## Data on TiO2 (C2/m): pressure and the resulting lattice parameter a

Runs with PBE in the unnamed code are used to find the pressure at which TiO2 (C2/m) has a lattice parameter a of 12.224 Å, to within 0.006 Å. Calculations are available only at the following settings: 0, 2, 4 and 6 GPa.

A first calculation at 0 GPa gives 12.269 Å. It is known that pressure usually shortens the lattice parameters. With the current value too high, the next run therefore uses 4 GPa and returns 12.184 Å. On a straight line through the two latest runs, the target falls at about 2.1 GPa. At 2 GPa, the nearest setting, the value is 12.226 Å. That is close enough to 12.224 Å, and no further runs are made. In total three runs were needed.